It was to be determined which of 11 crystals that contain iodine has a band gap of 0.401 eV within 0.100 eV. Candidates were calculated one after the other using Quantum ESPRESSO at the PBE level.

The formation energy of each candidate is known from earlier calculations and is listed below.

| candidate | formation energy (eV/atom) |
|---|---|
| NaAg4I5 (C2/m) | -0.4930 |
| CsTlICl (P4mm) | -1.3884 |
| CsPbICl2 (Pmmm) | -1.3976 |
| Ni2PI (Pmn2_1) | -0.1374 |
| ZnAl2P2I2 (P1) | -0.3590 |
| CsRb2Sn3I9 (P-3m1) | -1.0450 |
| K2IBr (P4/mmm) | -1.6389 |
| NaCu2AuHg2I8 (F222) | -0.4464 |
| LiAu2SbI6 (P4/m) | -0.1135 |
| In2Ag2IBr2Cl (P4mm) | -0.5277 |
| Na2BiH2I (Pm) | -0.3696 |

The selection is guided by earlier results for crystals that contain iodine, in which a higher formation energy mostly went with a smaller band gap. A first calculation for LiAu2SbI6 gave 0.198 eV. Since the last result was too low, a candidate with a lower formation energy was taken. For Ni2PI (-0.1374 eV/atom), 0.000 eV was obtained. Contrary to the rule of thumb, the result for Ni2PI departed from the target. The formation energy alone is thus insufficient as a guide, and the search was continued. Since the last result was too low, a candidate with a lower formation energy was taken. For Na2BiH2I (-0.3696 eV/atom), 0.361 eV was obtained. The target of 0.401 eV is thus met within the tolerance, and the search is concluded after three runs.